The task is to find the biaxial strain in the (0001) plane that brings the mean nearest-neighbour distance of Ti4C3N (R-3m) to 2.1336 Å. A deviation of up to 0.0020 Å is accepted. We use PBEsol in VASP. Only the settings -2.4, -1.2, 0, +1.2 and +2.4 % are available for runs.

We start at 0 %. The result is 2.1218 Å.

The value so far is too low. It is known that stretching a crystal usually moves its atoms apart. The next run therefore used +1.2 % and gave 2.1343 Å.

This is within the tolerance, and the search ends.

The runs suggest, by interpolation, that 2.1336 Å is reached exactly at about +1.13 %.